**Identifying a crystal with a set substitution energy among point defects in crystals that contain silicon**

Which of 12 point defects in crystals that contain silicon has a substitution energy of 6.04 eV, within 0.20 eV? We calculate substitution energy for one candidate at a time, at the MACE-MPA-0 level with MACE 0.3.16.

From earlier calculations, the change in volume per atom of every candidate is already known and is given in the following table.

```
candidate,crystal structure,defect,change in volume (%)
SnGeSiC,R3m,"Bi-doped, cell of 28 atoms",1.200
TaSiC2,P6_3mc,"In-doped, cell of 32 atoms",1.359
SiO2,P3_221,"Cd-doped, cell of 54 atoms",3.917
TiSiGe,F222,"Sn-doped, cell of 36 atoms",1.755
Si3Bi2O9,P6_3/m,"S-doped, cell of 28 atoms",3.888
Si4GeSnN8,Pm,"Ga-doped, cell of 28 atoms",1.991
Ti3Co3Si2Ge,P-6,"Sb-doped, cell of 27 atoms",2.558
CoSi2,I4/mmm,"Ga-doped, +1% biaxial strain in the (001) plane, cell of 24 atoms",0.744
ZrCuSi2,P4/nmm,"Al-doped, cell of 32 atoms",0.403
ZrSiO4,I4_1/amd,"Se-doped, cell of 48 atoms",2.961
Si9Ge3N16,P1,"O-doped, cell of 28 atoms",0.716
CoNiSi4,R-3m,"Mn-doped, cell of 24 atoms",0.470
```

Within point defects in crystals that contain silicon, previous results link a larger change in volume per atom mostly to a higher substitution energy. The next candidate is chosen with this in mind.

1. The first candidate, Cd-doped SiO2, gives a substitution energy of 9.62 eV.
2. Next is Sb-doped Ti3Co3Si2Ge, whose change in volume per atom of 2.558 % is smaller. Its result is 1.49 eV.
3. Following a straight line through the last two results points to a change in volume per atom of roughly 3.319 %. The nearest candidate, Se-doped ZrSiO4 with 2.961 %, gives 6.17 eV.

With this, the crystal sought is found after three runs.